## Target volume per atom of Al3Ni2Cu (P4mm): scan over strain along [001] under uniaxial stress

We searched for the strain along [001] under uniaxial stress that brought the volume per atom of Al3Ni2Cu (P4mm) to 12.44 Å³, within 0.01 Å³, using PBEsol calculations in VASP 6.6.1. Runs could be carried out only at 0, +0.8, +1.6 and +2.4 %.

At 0 %, the first calculation gave 12.35 Å³. The value at that point was too low. Since stretching a crystal usually gives it more volume, the next run used +1.6 %, which gave 12.41 Å³. The last two runs, joined by a straight line, pointed to about +2.40 %. The next run was therefore made at +2.4 %, the nearest available setting, and gave 12.44 Å³. That result was close enough to 12.44 Å³, so the search stopped after three runs.